**Finding the pressure that sets the volume per atom of Al2Ga4P3N3 (P3m1)**

At what pressure does the volume per atom of Al2Ga4P3N3 (P3m1) reach 15.3 Å³, to within 0.1 Å³? We answer this with calculations using SevenNet-l3i5 in SevenNet 0.13.0. The settings at which a run can be made are 0, 3, 6 and 9 GPa, and none besides.

At 0 GPa the calculation gives 15.8 Å³. It is known that pressure lowers the volume per atom. With the present result too high, that points us towards 3 GPa, and the calculation there gives 15.3 Å³. This lies within the tolerance, so we are finished after two runs.